We want a shear modulus of 179.74 GPa for SiC (zinc blende), within 0.60 GPa. The setting to change is the biaxial strain in the (110) plane. All runs are PBEsol calculations in Quantum ESPRESSO. We can only run the calculation at 0, +1, +2 and +3 %. No other settings are available.

The first run, at +3 %, gives 175.73 GPa. The first run already sat at an end of the range and came out too low. So the search can only move in one direction. We try +2 % next. It gives 179.93 GPa. It is within the tolerance. So two runs were enough to reach the target. An interpolation between the runs puts exactly 179.74 GPa at about +2.05 %.